Biaxial strain in the (0001) plane as a control on the volume per atom of La2Ru6SiGe3 (P-6m2)

Calculations with PET-MAD-S 1.6 in UPET serve to locate the biaxial strain in the (0001) plane at which La2Ru6SiGe3 (P-6m2) reaches a volume per atom of 17.149 Å³, within 0.030 Å³. The available settings were limited to -3.6, -2.4, -1.2 and 0 %.

The first run, at 0 %, gives 17.338 Å³. With the value too high, the choice of the next setting follows from the fact that stretching a crystal usually gives it more volume. It is −1.2 %, with a result of 17.128 Å³. That result lies close enough to 17.149 Å³, so no further run is needed. Between the runs, an interpolation places the setting for exactly 17.149 Å³ near −1.08 %.